This section finds the strain along [11-20] under uniaxial stress giving TiW2MoS8 (P3m1) a volume per atom of 18.658 Å³, within 0.030 Å³, using optB88-vdW calculations in CP2K. No runs are provided outside the set -3, -1.5, 0, +1.5 and +3 %.

Run 1: 0 %, result 18.486 Å³. Value so far: too low. Physically, stretching a crystal usually gives it more volume. The search therefore moves to +3 %, with the result 18.812 Å³. The last two runs, joined by a straight line, give an estimate of +1.6 %. At +1.5 %, the nearest setting available, the result is 18.639 Å³. This value meets the target within the tolerance, and the search is finished after three runs.